### A worked example: screening crystals that contain oxygen by density

We have 10 crystals that contain oxygen, and we want to find one with a density of 6.91 g/cm³, within 0.20 g/cm³. The density is calculated with rVV10 in VASP, one candidate at a time. For each candidate, the mean atomic mass is already available. The table below lists it.

| candidate | structure | mean atomic mass (u) |
|---|---|---|
| ZrNbPb2O6 | P4mm | 69.5 |
| Pb2TeO | P-4m2 | 139.5 |
| Si2SnO6 | C2 | 30.1 |
| CdPbO2 | P4mm | 87.9 |
| BaCaGaRuO6 | F-43m | 44.4 |
| HfNiPbO4 | I4mm | 72.6 |
| H4CN2O | P2_12_12 | 7.5 |
| SrCaHfAlO6 | F-43m | 42.9 |
| Hf2SiGeO8 | I-4m2 | 48.8 |
| PbTiO3 | P4mm | 60.6 |

Earlier calculations on crystals that contain oxygen show a trend that guides our choice: crystals of this kind with a higher mean atomic mass mostly have a higher density.

First we take ZrNbPb2O6, for which the density is 7.88 g/cm³. Since the value exceeds the target, the next candidate should have a lower mean atomic mass. The calculation for PbTiO3, whose mean atomic mass is 60.6 u, gives 7.44 g/cm³. If we draw a straight line through the last two results, it reaches the target at a mean atomic mass of roughly 49.9 u. The closest remaining candidate is Hf2SiGeO8 (48.8 u), which gives 7.03 g/cm³. This falls within the tolerance, so the search is complete after three runs, and this crystal is our answer.